Picking out one of the crystals that contain nitrogen with a given shear modulus

Here there are 8 crystals that contain nitrogen, and the goal is the one whose shear modulus comes to 145.1 GPa, within 4.0 GPa. Each candidate is calculated separately with PBEsol+D3, using SIESTA. Earlier calculations provide the formation energy for all of the candidates, collected in this table:

```
candidate  structure  formation energy (eV/atom)
Si3N4          I-43d                     −1.3635
MgGa2GeN4       Pmm2                     −0.7716
CuSbN2         I-42d                      0.3918
CuAsN2         I-42d                      0.2809
SiBPN4            R3                     −1.0979
MgGeN2          P3m1                     −0.6635
ZnSiN2           R3m                     −0.8787
MgGeN2          R-3m                     −0.7455
```

For crystals that contain nitrogen, earlier results show that the formation energy and the shear modulus mostly move in opposite directions, with a higher formation energy going along with a lower shear modulus, and that guides the search.

Beginning with ZnSiN2, we get a shear modulus of 82.6 GPa.

The value is too low. The next choice is therefore Si3N4, which has a lower formation energy of −1.3635 eV/atom, and its result is 145.6 GPa.

With that result, close to 145.1 GPa, this crystal is the one the search was looking for.